**Which of the crystals that contain hafnium meets a target volume per atom?**

This study searches 12 crystals that contain hafnium for a volume per atom of 15.50 Å³ within 0.40 Å³. Each candidate is evaluated in turn with MACE-MPA-0 as implemented in MACE. The table below lists the previously known mean atomic mass of each candidate.

```
candidate	structure	mean atomic mass (u)
HfNbAlC	P-3m1	78
Hf9W4S	P6_3/mmc	170
HfTiO4	Pc	48
Hf2NbCN2	I4mm	82
Hf2N	CdI2 type	124
HfCu	CsCl type	121
CaHfAl2O6	P4/mmm	37
HfSnSe2S2	P1	87
BaHfTiSnO6	F-43m	58
HfRuSn2O6	C2/m	61
Zr2HfO	C2/c	94
ZrHf2SnO8	C2/m	58
```

Earlier results for crystals that contain hafnium indicate that those with a higher mean atomic mass mostly also have a larger volume per atom, and this trend guides the choice of candidates. The initial calculation, for HfSnSe2S2, returns a volume per atom of 22.51 Å³. The result is above the target, so HfTiO4, with a lower mean atomic mass of 48 u, is calculated next and gives 11.06 Å³. A linear estimate based on the two latest results gives a mean atomic mass of about 63 u. The closest remaining crystal, HfRuSn2O6 (61 u), yields 13.25 Å³. From a linear estimate through the last two points, the target should lie at a mean atomic mass of approximately 74 u. We therefore calculate HfNbAlC (78 u), the nearest remaining candidate, obtaining 15.70 Å³. As this matches the target within the tolerance, the crystal sought has been found and the search terminates.